**Setting the density of Ni4SiGe3 (Pm) by varying the biaxial strain in the (010) plane**

At which biaxial strain in the (010) plane does the density of Ni4SiGe3 (Pm) reach 7.382 g/cm³, within 0.004 g/cm³? Calculations with PBE in VASP answer this. Runs can only be done at 0, +1, +2 and +3 %. Nothing in between is available.

At 0 %, the first calculation yields 7.466 g/cm³.

So far the result is too high. It is known that stretching a crystal usually lowers its density. This points to +2 % as the next setting, and it gives 7.399 g/cm³.

The target is still ahead in the same direction. At +3 %, the result is 7.380 g/cm³.

This lies within the tolerance, and the search ends.

Between the runs, interpolation gives about +2.89 % as the point of exactly 7.382 g/cm³.